# Screening of crystals that contain aluminium by density

Among 11 crystals that contain aluminium, a crystal with a density of 13.8 g/cm³ is sought, within a tolerance of 0.1 g/cm³. Each candidate is calculated in turn, with SevenNet-0 in SevenNet 0.13.0.

The mean atomic mass is already known for every candidate and is listed below.

| candidate | mean atomic mass (u) |
|---|---|
| ZnAl (Pmma) | 46.2 |
| LaScAlBiO6 (R3) | 51.6 |
| Al2Ga3InAs6 (Cm) | 69.0 |
| Al2AsP (Cm) | 40.0 |
| AlAu2 (I4/mmm) | 140.3 |
| LaSc2AlO6 (P4/mmm) | 35.2 |
| Al2GaBN4 (P3m1) | 23.8 |
| ZnAl2SiO6 (P4/mmm) | 24.3 |
| ZrAl2PbO6 (I-42m) | 44.8 |
| AlIn3 (Cu3Au type) | 92.9 |
| LaY5Al2O12 (Cm) | 41.5 |

In earlier work on crystals that contain aluminium, crystals with a higher mean atomic mass have mostly shown a higher density. The next candidate is chosen with this in mind.

For LaY5Al2O12, the first candidate, the calculation gave 5.0 g/cm³. The value lies below the target. The next calculation was for AlIn3, which has a higher mean atomic mass (92.9 u), and the result was 6.1 g/cm³. Too low. Following the rule of thumb, AlAu2 was chosen next for its higher mean atomic mass of 140.3 u, and it gave 13.8 g/cm³. The result matches the target of 13.8 g/cm³, so this is the crystal that was looked for. The search took three runs.